Screening sheets that contain sulfur by minimum direct gap

I look for a minimum direct gap of 1.5 eV, within 0.1 eV, among 10 sheets that contain sulfur. Each candidate is calculated separately with PBE+D3(BJ) in SIESTA. From previous calculations, the candidates have the following mean nearest-neighbour distances:

| candidate | form | mean nearest-neighbour distance (Å) |
|---|---|---|
| Bi2Te2S | 2 layers | 3.03 |
| Ga2SeS | single layer | 2.43 |
| BiSbTe2S | parallel, Te over Te | 2.96 |
| Sn3Se5S | single layer | 2.70 |
| GaS | single layer | 2.37 |
| Al2SeS | single layer | 2.40 |
| BiSbS3 | single layer | 2.71 |
| Bi3SbS6 | single layer | 2.76 |
| ZnCdP2S6 | single layer | 2.18 |
| SnS2 | 4 layers | 2.61 |

My choice follows earlier results for sheets that contain sulfur, in which the minimum direct gap is mostly smaller where the mean nearest-neighbour distance is larger. I start with BiSbS3. Its minimum direct gap comes out at 1.3 eV. That is below the target. Next is SnS2, with a smaller mean nearest-neighbour distance of 2.61 Å. Result: 1.6 eV. This crystal fits, which ends the search.